For LaYAlGaO6 (R3), we seek the biaxial strain in the (0001) plane that brings the effective electron mass to 0.529 mₑ, allowing a deviation of 0.006 mₑ. The values come from VASP 6.6.1 calculations with PBE. Calculations are available at -3, -1.5, 0, +1.5 and +3 % and at no other settings.

We begin at 0 %, where the calculation yields 0.571 mₑ.

Because one result cannot indicate the direction, and this one lies above the target, a second point at −1.5 % is calculated. It comes out at 0.650 mₑ.

According to a straight line through the two most recent results, the target lies at about +0.8 %. Since the nearest setting available is +1.5 %, the next run is made there and gives 0.542 mₑ.

The last step went in the right direction but not far enough, so the next run goes further, to +3 %. It gives 0.528 mₑ.

This lies within the tolerance of the target, and the search ends after four runs.

Exactly 0.529 mₑ would, by interpolation, correspond to roughly +2.89 %.